### Tuning the volume per atom of CrCl3 (C2/m) through the isotropic strain

Using the unnamed code with r2SCAN+rVV10, we search for the isotropic strain at which the volume per atom of CrCl3 (C2/m) comes to 24.4 Å³ within 0.2 Å³. Runs are only possible at the following settings: -0.43, 0, +3.28 and +4.99 %.

Our first run is at 0 % and gives 22.2 Å³.

So far the value is too low. Since a stretched lattice has more volume per atom, the next run moves to the side that this points to, with +3.28 %, and gives 24.4 Å³. This is close enough to the target of 24.4 Å³, within the tolerance, and the search ends after two runs.